For AlIn2Sb2As (Imm2), the goal is a density of 5.042 g/cm³, with a tolerance of 0.010 g/cm³. The setting to vary is the biaxial strain in the (001) plane, and each run is a SevenNet-0 calculation in SevenNet 0.13.0. The available runs cover -4.5, -3, -1.5 and 0 % and nothing in between.

The search opens at -3 %, where the result is 5.150 g/cm³. It is known that stretching a crystal usually lowers its density. With the current value too high, the search moves to 0 % and obtains 5.013 g/cm³. One result at -3 % lies on one side of the target and one at 0 % on the other, so we run at -1.5 % in between and obtain 5.079 g/cm³. Between -1.5 % and 0 %, neighbours among the available settings, the results bracket the target of 5.042 g/cm³ without either landing inside the tolerance. 0 % comes closest, at 5.013 g/cm³. Linear interpolation places the target at about -0.7 %.